## Finding the share of Y replaced by Lu that gives YBiO3 (P3m1) a chosen volume per atom

We ask at which share of Y replaced by Lu the volume per atom of YBiO3 (P3m1) reaches 14.653 Å³ within 0.030 Å³, and answer this with SevenNet-0 calculations in SevenNet 0.13.0. We compute this quantity only at 0, 33.3, 66.7 and 100 %.

The search begins at 100 %, which yields 14.221 Å³. Because the first run sits at an extreme setting and its value falls short of the target, every remaining candidate lies on one side. The next run uses 66.7 % and yields 14.421 Å³. From a linear estimate, the target lies at about 28 %. The nearest setting we can use is 33.3 %, and it yields 14.634 Å³. With this value inside the tolerance around the target of 14.653 Å³, the search concludes.